Finding the right share of Ga replaced by Al for a chosen static permittivity in GaN (wurtzite)

We look for the share of Ga replaced by Al that gives GaN (wurtzite) a static permittivity of 10.2, within 0.2. Each run is a PBE calculation in VASP. Runs were possible at a fixed set of settings only. These were 0, 16.7, 50, 83.3 and 100 %.

The search begins at 50 %, with a result of 9.7. This falls short of the target. A single run cannot show the trend, so we test 100 %. It gives 8.7. A linear estimate from the last two results points to about 25 %. We run the closest setting, 16.7 %, and get 10.5. The best the search can offer is 16.7 %, with 10.5. It is not within the tolerance. The target of 10.2 lies between the results for the neighbouring settings 16.7 % and 50 %. On a straight line between those results, it would be reached at about 29 %.